This section identifies which of 10 crystals that contain iodine reaches a minimum direct gap of 0.49 eV to within 0.08 eV. Each candidate is calculated in turn with HSE03 in VASP. The crystal structures had been relaxed with r2SCAN before these calculations.

Below, each candidate is listed with its known mean atomic mass.

```
candidate,mean atomic mass (u)
K2SnI6 (Fm-3m),106.48
AuI (zinc blende),161.94
KSnI3 (cubic perovskite),107.70
CuI (zinc blende),95.22
Na2PdI6 (I4/mmm),101.53
Cs2SnI4BrCl (I4mm),111.94
MgScSe2I (I-4m2),70.82
K2SnI6 (P2_1/c),106.48
Na3ScI4F2 (I4/mmm),65.95
AgI (zinc blende),117.39
```

Earlier results for crystals that contain iodine show that those with a higher mean atomic mass mostly have a smaller minimum direct gap. This guides the choice of candidates.

As the first candidate, Cs2SnI4BrCl has a minimum direct gap of 1.11 eV. This is above the target, so a crystal with a higher mean atomic mass is next: AgI, with 117.39 u. It gives 2.28 eV. The result for AgI does not follow the expected trend and moves away from the target. The mean atomic mass is therefore not the sole influence, and further candidates are calculated. To lower the result, we select AuI, with a higher mean atomic mass of 161.94 u. Its value is 0.48 eV. This crystal is therefore the one sought, found after three runs.